The target is a density of 3.329 g/cm³ for Si4Sn (R3m), with a tolerance of 0.005 g/cm³. The biaxial strain in the (0001) plane is varied, and each setting is calculated with MACE-MPA-0 in MACE. Only the values -0.75, 0, +0.75 and +1.5 % can be sampled in the calculations.

The search begins at +0.75 %, which gives 3.263 g/cm³. The value is too low at this point. We moved to 0 %, since stretching a crystal usually lowers its density. The new value is 3.296 g/cm³.

A linear estimate from the last two runs puts the target near -0.75 %. The closest setting is -0.75 %. It gives 3.330 g/cm³. The result is within the tolerance, so the search stops. In total we made three runs.